The minimum direct gap is to be calculated, candidate by candidate, for 10 crystals that contain fluorine until one matches 11.53 eV within 0.10 eV. All runs use G0W0@LDA in ABINIT. The structures used here were obtained from an earlier relaxation with PBE.

The following table gives the known mean atomic mass of every candidate.

| candidate | structure | mean atomic mass (u) |
|---|---|---|
| CaF2 | fluorite | 26 |
| CdF2 | fluorite | 50 |
| SrF2 | fluorite | 42 |
| MgF2 | rutile | 21 |
| NaMgF3 | cubic perovskite | 21 |
| KMgF3 | cubic perovskite | 24 |
| BaF2 | fluorite | 58 |
| YHF2 | P4/mmm | 32 |
| CsMgF3 | cubic perovskite | 43 |
| RbF | rock salt | 52 |

Guided by earlier results for crystals that contain fluorine, in which the minimum direct gap is mostly smaller where the mean atomic mass is higher, the search proceeds accordingly.

The first candidate is CsMgF3, with a minimum direct gap of 10.41 eV. This is too low, so a crystal with a lower mean atomic mass follows: CaF2, with 26 u. It gives 11.04 eV. The result falls short of the target. We turn to MgF2, whose mean atomic mass is lower at 21 u, and obtain 11.48 eV. This crystal meets the target of 11.53 eV within the tolerance, so the search stops here.